The question now is at which pressure the volume per atom of SiS2 (P3_221) reaches 20.288 Å³, to within 0.100 Å³. I answer it with HSE06 calculations in the unnamed code. I can only run the calculation at 0, 1.5, 3 and 4.5 GPa, so I will restrict the search to these settings.

I begin at 0 GPa, which gives 21.769 Å³.

So far the result is too high, and I know that pressure lowers the volume per atom. That points me to 3 GPa. It gives 20.219 Å³.

The result lies within the tolerance of the target, so I am done after two runs.

Interpolated between the runs, the setting for exactly 20.288 Å³ comes to about 2.87 GPa.